This section seeks the biaxial strain in the (100) plane that brings the mean nearest-neighbour distance of SiO2 (Pccn) to 1.622 Å, within 0.001 Å. The calculations are done with MACE-MPA-0 in MACE 0.3.16. Within this work, runs are possible at -0.8, 0, +0.8 and +1.6 % and at no other settings.

With +1.6 % as the first setting, the result is 1.629 Å. It is known that stretching a crystal usually moves its atoms apart. With the present value too high, the next run therefore uses +0.8 %, which yields 1.625 Å.

The last two runs, joined by a straight line, place the target at about +0.20 %. At 0 %, the nearest setting to that, the result is 1.622 Å. Since this result is close enough to the target of 1.622 Å, the search ends.

All of the runs described so far are summarised below, in the sequence in which they were performed.

```
strain (%)  mean nearest-neighbour distance (Å)
1.6                                       1.629
0.8                                       1.625
0                                         1.622
```